Biaxial strain in the (001) plane as a route to a target band gap in Hg3SeS2 (C2)

At which biaxial strain in the (001) plane does the band gap of Hg3SeS2 (C2) reach 1.035 eV, within 0.008 eV? Calculations with PBE+D3 in SIESTA answer this. The structures were relaxed with a different method, PBE+D3(BJ), before these calculations. A run can be set up at -1, 0, +1 and +2 %, but not at any other setting.

The first run, at 0 %, gives 0.928 eV.

This is below the target, and one run cannot tell which way to move. A second run at +1 % gives 0.977 eV.

Drawing a straight line through the last two results puts the target near +2.2 %. The next run is at +2 %, the nearest setting available, and gives 1.030 eV.

That lies within the tolerance around the target of 1.035 eV. The search stops here.